# Adjusting the strain along [0001] under uniaxial stress to reach a set volume per atom in Zr3Al3C5 (P6_3/mmc)

The strain along [0001] under uniaxial stress at which the volume per atom of Zr3Al3C5 (P6_3/mmc) attains 12.257 Å³, within 0.010 Å³, was located by means of PBEsol calculations in the unnamed plane-wave code. Runs are available at 0, +1, +2 and +3 % and at no other settings.

The search started at 0 %, where the value obtained was 12.013 Å³. The value obtained so far was too low. Since stretching a crystal usually gives it more volume, the next run used +2 %, which gave 12.170 Å³. The last two results, joined by a straight line, point to about +3.1 %. A calculation at the nearest available setting, +3 %, gave 12.252 Å³. The result is within the tolerance, and no further runs were needed. In total the search took three runs.

The runs set out above are listed again below, in the order in which they were completed.

```
strain (%),volume per atom (Å³)
0,12.013
2,12.170
3,12.252
```